To identify a crystal with a Debye temperature of 136.20 K (tolerance 6.00 K) among 14 crystals that contain bismuth, candidates were calculated sequentially with PET-OMAD-S in UPET.

Values of volume per atom for each candidate, from earlier calculations, are listed below.

```
candidate	structure	volume per atom (Å³)
Li2NbBiO6	R-3	11.2
NaBiS2	Cmmm	23.4
Cu2BiSb	P-6m2	19.8
K3Bi	P6_3/mmc	44.0
Li4Ag2PbBi	R3m	18.6
GaIr2Bi	P-6m2	18.7
NbFeBi	half-Heusler	18.1
MgHfBi2	R-3m	26.6
Pd2PtBi3	R-3c	22.2
Y2GaSn2Bi	Amm2	25.4
LiBiSe2	R-3m	23.3
TlBiTeSe	C2/m	30.9
Sc2BiSb	P4/mmm	25.3
RbBiS2	R-3m	28.0
```

In earlier results for crystals that contain bismuth, volume per atom and Debye temperature mostly change in opposite directions. Candidates are chosen accordingly. Starting with Li4Ag2PbBi, the result is 180.50 K. Above target. Next is Pd2PtBi3, with a larger volume per atom (22.2 Å³). Result: 175.53 K. The result exceeds the target. The next candidate has a larger volume per atom: Y2GaSn2Bi (25.4 Å³), which gives 182.96 K. The result for Y2GaSn2Bi moved away from the target, contrary to the rule of thumb, so the volume per atom is not the only factor. The search continues. Since the value is above the target, RbBiS2 is chosen next for its larger volume per atom of 28.0 Å³. It yields 227.82 K. With RbBiS2 the deviation increased, against the expected trend. The volume per atom alone does not account for the result, so further runs follow. Since the value is above the target, TlBiTeSe is chosen next for its larger volume per atom of 30.9 Å³. It yields 152.14 K. Too high. Moving to a larger volume per atom, the next run is K3Bi (volume per atom 44.0 Å³), with a result of 133.29 K. With this result the target of 136.20 K is met. This is the crystal sought.